We seek the biaxial strain in the (001) plane for which the calculated in-plane stress of MgO (rock salt) equals 4.7 GPa within 0.5 GPa. All runs use rigid-ion Morse in LAMMPS 22 Jul 2025. Runs can be carried out at -1.6, -0.8, +0.8 and +1.6 %, and at no other setting.

We begin at +0.8 %, which yields 2.5 GPa.

The value so far is too low. Since more stretching needs more tensile stress, the next setting is +1.6 %, which gives 4.6 GPa. The result lies within the tolerance of the target value, and the search stops after two runs.